Calculations with PBE, carried out in GPAW, are used to find the biaxial strain in its plane that brings the maximum zone-centre phonon frequency without LO shift of WMoS4 (single layer) to 442.2 cm⁻¹, within 0.5 cm⁻¹. The data cover the settings -1, -0.5, 0, +0.5 and +1 % and no others.

The search begins at −1 %, with a result of 452.1 cm⁻¹. Too high a value at the very first setting, which lies at one end of the range, leaves settings on one side only. Of these, −0.5 % is tried next and gives 449.8 cm⁻¹. The last two runs, joined by a straight line, point to roughly +1.15 %. +1 % is the closest setting available and yields 442.2 cm⁻¹. The search is complete after three runs, since the result lies within the tolerance.